The question here is at which biaxial strain in the (001) plane the volume per atom of Sn (I4_1/amd) reaches 27.205 Å³, to within 0.080 Å³. We answer it with PBEsol calculations in GPAW. The runs are restricted to 0, +1.5, +3 and +4.5 %. No other settings can be used.

The first run, at +4.5 %, gives 28.360 Å³. So far the result is too high, and we know that stretching a crystal usually gives it more volume. That points to +3 % as the next setting. It gives 27.814 Å³. On a straight line through the two most recent points, the target would be met at about +1.3 %. The closest available setting, +1.5 %, gives 27.220 Å³. This meets the target of 27.205 Å³ within the tolerance, so no further runs are needed.